Suppose a Fermi velocity of 4.99 ×10⁵ m/s is required, within 0.08 ×10⁵ m/s. Which of 9 crystals of space group P-6m2 provides it? We calculate candidates one at a time, using VASP with TPSS. The crystal structures used here had previously been relaxed with PBE. Already available for each candidate is its mean atomic mass, as listed here.

\begin{tabular}{lr}
\hline
candidate & mean atomic mass (u) \\
\hline
MgCuO2 & 30 \\
HfNbN2 & 75 \\
RuMoN2 & 56 \\
HfTaN2 & 97 \\
TaInS2 & 90 \\
TaRuN2 & 78 \\
VMoN2 & 44 \\
TaWN2 & 98 \\
HfVN2 & 64 \\
\hline
\end{tabular}

Here we rely on earlier results for crystals of space group P-6m2, in which a higher mean atomic mass mostly goes together with a higher Fermi velocity.

1. For TaWN2, the first candidate, the result is 5.55 ×10⁵ m/s.
2. To bring the result down, the search picks a crystal with a lower mean atomic mass: TaInS2 (90 u). It gives 4.97 ×10⁵ m/s.

That result matches the target of 4.99 ×10⁵ m/s, and the search stops after two runs.